## Finding the thickness of a film with (001) faces at which HfSi (Pnma) reaches a chosen density of states near the Fermi level

Our question concerns HfSi (Pnma): what thickness of a film with (001) faces brings its density of states near the Fermi level to 0.62 states/eV per atom, give or take 0.01 states/eV per atom? To find out, we run LDA calculations in Quantum ESPRESSO. You are limited to the settings 5.2, 7.8, 10.3 and 12.9 Å, and no runs can be made at values in between.

Our first run is at 5.2 Å, and it comes out at 0.90 states/eV per atom. Since the first run already sat at an end of the range and came out too high, the search can only move the other way. 10.3 Å gives 0.62 states/eV per atom. The result is within the accepted tolerance, so we can stop.